# Mean nearest-neighbour distance of Ru2SiGe (P2_1) as a function of biaxial strain in the (001) plane

For Ru2SiGe (P2_1), we look for the biaxial strain in the (001) plane that gives a mean nearest-neighbour distance of 2.404 Å within 0.001 Å. The mean nearest-neighbour distance is calculated with PBEsol, using Quantum ESPRESSO 7.5. Runs can be done at -3, -2, -1 and 0 %, and at no other setting.

The first run, at 0 %, gives 2.410 Å.

At this point the result is too high. It is known that stretching a crystal usually moves its atoms apart. Applying this, the next setting is -1 %, and the run gives 2.404 Å. No further runs are needed, because this value is within the tolerance. In total, the search took two runs.